Here we're looking for the strain along [001] under uniaxial stress that gives BaSnO3 (cubic perovskite) a minimum direct gap of 0.880 eV, within 0.007 eV. The calculations are done with PBEsol in SIESTA 5.4.2. The geometries come from an earlier relaxation with r2SCAN. The runs are limited to -1, -0.5, 0, +0.5 and +1 %, with nothing in between.

At 0 %, the result is 0.933 eV. The value is above the target, but one run doesn't tell us which way to move. At -1 % we get 0.986 eV. If you draw a straight line through the last two points, it reaches the target near +1.00 %. So we go to +1 %, the closest available, and get 0.867 eV. The results at 0 % and +1 % straddle the target, so we go to +0.5 %, between the two, and get 0.900 eV. At this point there's nothing left to try: +0.5 % and +1 % are neighbours, 0.880 eV lies between their results, and both are outside the tolerance. The nearer one is +1 %, giving 0.867 eV. A linear estimate places the target at about +0.80 %.